# The elastic constant C33 of crystals of three elements: a search for a given value

Of 10 crystals of three elements, the aim was to identify one with an elastic constant C33 of 342.2 GPa, to within 10.0 GPa. The elastic constant C33 was obtained with PET-OMat-S in UPET 0.3.1, candidate by candidate. The table below lists the mean nearest-neighbour distance of the candidates, as obtained in earlier calculations.

| candidate | structure | mean nearest-neighbour distance (Å) |
|---|---|---|
| Si7Ge2C | R3m | 2.2437 |
| Co2NiCu3 | P-3m1 | 2.4286 |
| Sc5VN6 | P-3m1 | 2.2118 |
| CuPtTe2 | P4/mmm | 2.7629 |
| AuBiSe2 | R-3m | 2.8800 |
| TiVN2 | P4/mmm | 2.0951 |
| NbSi2C3 | P3m1 | 1.9411 |
| Co3Cu3Sn2 | R3m | 2.5755 |
| NbRu3Si2 | P4/mmm | 2.5585 |
| In2Ag3Au3 | P-6m2 | 2.9694 |

In selecting candidates, I relied on the trend found earlier for crystals of three elements: those with a larger mean nearest-neighbour distance mostly showed a lower elastic constant C33. For the first candidate, CuPtTe2, the calculation gave an elastic constant C33 of 177.7 GPa. This was too low, so a crystal with a smaller mean nearest-neighbour distance was tried next: Co2NiCu3, with a mean nearest-neighbour distance of 2.4286 Å. It gave 347.9 GPa. This crystal met the target within the tolerance, which concluded the search after two runs.